# Picking out a crystal of wanted density from crystals of space group C2/m that contain sulfur

The goal is a density of 5.4 g/cm³, within 0.1 g/cm³, among 10 crystals of space group C2/m that contain sulfur. Each candidate is calculated in turn, using optB88-vdW in SIESTA 5.4.2.

The candidates and their known mean atomic masses are as follows.

```
candidate	mean atomic mass (u)
PtSnS4	73.7
MnBiS3	72.0
NaLi2Bi3S6	71.3
ZrSeS	67.4
CrPS4	35.2
NbS2Cl2	45.6
MnPS3	36.4
FePS3	36.6
Na2LiBi3S6	72.7
CdSbS3	66.1
```

Among crystals of space group C2/m that contain sulfur, a higher mean atomic mass has mostly gone with a higher density in earlier results, and the search uses this as a guide. Starting from FePS3, the calculated density is 3.1 g/cm³. With the result too low, we turn to MnBiS3, which has a higher mean atomic mass (72.0 u). Result: 5.4 g/cm³. That matches the target of 5.4 g/cm³, and the search among crystals stops here.